## Screening crystals of space group R3c by formation energy

Which of 9 crystals of space group R3c has a formation energy of -2.736 eV/atom, within 0.040 eV/atom? We calculate the formation energy with RPA@r2SCAN in VASP 6.6.1, one candidate at a time. The calculations start from crystal structures that r2SCAN has already relaxed. Below we list the mean atomic mass of the candidates, known beforehand.

```
candidate	mean atomic mass (u)
AlBiO3	56.8
ZnGeO3	37.2
CaTiO3	27.2
ScAlO3	24.0
VGaO3	33.7
AlGaO3	28.9
ZnSiO3	28.3
YGaO3	41.3
MgTiO3	24.0
```

Earlier results on crystals of space group R3c point to a trend: where the mean atomic mass is higher, the formation energy is mostly higher. This trend guides the choice.

For ScAlO3, our first candidate, the formation energy is -3.580 eV/atom. The value is too low. Next comes ZnGeO3, whose mean atomic mass of 37.2 u is higher, and it gives -1.769 eV/atom. A straight line through the last two results puts the target at a mean atomic mass of about 30.2 u. Of the candidates left, AlGaO3 comes nearest (28.9 u), and it gives -2.758 eV/atom. With this crystal the search is complete after three runs, since it is the one we are looking for.